Among 14 crystals of the NiAs type, one with a Fermi velocity of 9.68 ×10⁵ m/s within 0.20 ×10⁵ m/s is sought. Each candidate is calculated separately using PBE in FLEUR. The geometries were taken from earlier relaxations with PBEsol.

The following table gives the known mean atomic mass of every candidate.

```
candidate  mean atomic mass (u)
ZrSe                         85
LuS                         104
NiTe                         93
ZrSi                         60
LuTe                        151
AlRu                         64
MnS                          43
AlAg                         67
LuSe                        127
MoC                          54
AgAu                        152
PtSn                        157
CdAu                        155
RhSn                        111
```

For crystals of the NiAs type, earlier results indicate that the Fermi velocity is mostly higher when the mean atomic mass is higher. This rule guided the next choice.

Starting with AlRu, the calculated Fermi velocity is 4.44 ×10⁵ m/s.

Since the value is too low, the next candidate should have a higher mean atomic mass. AgAu (152 u) is chosen and gives 8.21 ×10⁵ m/s.

Because the result is too low, PtSn is calculated next, as its mean atomic mass of 157 u is higher. It gives 9.72 ×10⁵ m/s.

The result matches the target of 9.68 ×10⁵ m/s, so this is the crystal sought. The search took three runs.